Which thickness of a film with (100) faces gives CuS2 (Pnnm) a density of states near the Fermi level of 0.44 states/eV per atom, within 0.01 states/eV per atom? We address this with PBE calculations in CP2K 2026.2. Calculations are available only at 4.7, 7.1, 9.4 and 11.8 Å.

The initial setting is 7.1 Å. It yields 0.62 states/eV per atom.

This value is too high. One run does not show the direction, so we try 4.7 Å. It gives 0.65 states/eV per atom.

The previous step increased the distance to the target. We therefore try 9.4 Å on the other side. The result is 0.54 states/eV per atom.

The direction is correct and the distance is not yet sufficient. A run at 11.8 Å returns 0.45 states/eV per atom.

The search is complete after four runs, as this result lies within the tolerance.